The question here is the pressure at which the transverse speed of sound of PdO (P4_2/mmc) comes to 1.768 km/s, within 0.020 km/s. It is answered by calculations with PBEsol in Quantum ESPRESSO. Calculations can be done at 0, 5, 10 and 15 GPa and at no other setting.

The search begins at 0 GPa, with a result of 2.010 km/s.

A value that is too high at the outermost setting leaves a single direction open. The search therefore continues with 10 GPa and obtains 1.779 km/s. The result lies close enough to 1.768 km/s, so the search stops after two runs.